Which of 11 films that contain tellurium has an electron affinity of 3.553 eV within 0.030 eV? To answer this, candidates were calculated one after another using RPBE as implemented in GPAW. The crystal structures had previously been relaxed with PBEsol. The table below gives the band gap of each candidate, taken from earlier calculations.

| candidate | crystal structure | film | band gap (eV) |
|---|---|---|---|
| Zn6TeSe3S2(100) | C2 | 11.9 Å | 1.9 |
| Ga2Te3(11-20) | R-3m | 4.1 Å | 1.1 |
| Zn4TeS3(11-20) | P3m1 | 9.8 Å | 1.9 |
| ZnCdTe2(11-20) | R3m | 4.4 Å | 2.5 |
| MgTe3(100) | P-42_1m | 3.9 Å | 1.0 |
| Zn3Te2Se(11-20) | P3m1 | 8.4 Å | 1.9 |
| ZnCd2Te3(110) | Cmc2_1 | 13.2 Å | 1.7 |
| Sn2PbTe2Se(11-20) | P3m1 | 4.4 Å | 1.0 |
| GaInTe5(100) | I-4 | 15.9 Å | 1.0 |
| ZnTe(110) | zinc blende | 12.9 Å | 1.9 |
| Cd4HgTe5(100) | I-4 | 5.1 Å | 1.8 |

For films that contain tellurium, earlier calculations indicate that the electron affinity is mostly smaller where the band gap is larger. This relation informed the order in which candidates were examined.

We began with Ga2Te3(11-20), obtaining an electron affinity of 3.838 eV.

Since the result is too high, a candidate with a larger band gap was selected, namely ZnCd2Te3(110) (1.7 eV), which gives 3.535 eV.

This is the crystal sought, identified after two runs.